Calculations with PET-MAD-S 1.6 in UPET 0.3.1 are used to locate the strain along [100] under uniaxial stress at which the density of NbW6 (Fmmm) equals 17.61 g/cm³ to within 0.02 g/cm³. Runs are available only at -3, -2, -1 and 0 %.

Run 1 at −2 %: 17.64 g/cm³. The current value is too high, and stretching a crystal usually lowers its density. This points to 0 % as the next setting. It gives 17.49 g/cm³. Since the runs at −2 % and 0 % bracket the target, −1 % is tried next and gives 17.56 g/cm³. No setting meets the target. The neighbours −2 % and −1 % bracket 17.61 g/cm³ without either falling within the tolerance. −2 % comes closest, at 17.64 g/cm³, and linear interpolation places the target near −1.6 %.